Share of N replaced by P required for a given volume per atom in AlGa2N3 (I-4m2)

At which share of N replaced by P does the volume per atom of AlGa2N3 (I-4m2) reach 18.08 Å³, within 0.50 Å³? This is determined by calculations with PBEsol in the unnamed plane-wave code. Runs are possible only at the following settings: 0, 16.7, 50, 83.3 and 100 %.

Starting at 50 %, a value of 15.03 Å³ is found. Below target. To learn the direction, 0 % is tried next: 11.07 Å³. By a straight line through the two latest results, the target lies at about 89 %. The run at 83.3 %, nearest to it, gives 18.30 Å³. This meets the target of 18.08 Å³ within the tolerance. No further runs were made.